# The pressure required for a given band gap of Cs2AgBiCl6 (Fm-3m)

The band gap of Cs2AgBiCl6 (Fm-3m) depends on the pressure. The setting at which it reaches 1.36 eV, within 0.01 eV, is located here by calculations with LDA (VWN) in FLEUR. Before these calculations, the structures were relaxed with a different method, PBEsol. It should be understood that results can be obtained solely at 0, 1, 2 and 4 GPa.

A first calculation at 0 GPa yields 1.52 eV.

The search began at a setting at the edge of the range, where the value proved too high. This leaves settings on a single side, of which 1 GPa comes next. Its result is 1.47 eV.

On a linear estimate from the preceding two runs, the target should be met near 3.2 GPa. The next run is at 4 GPa, the nearest setting available, and gives 1.36 eV.

This value lies within the tolerance, so no further runs are needed.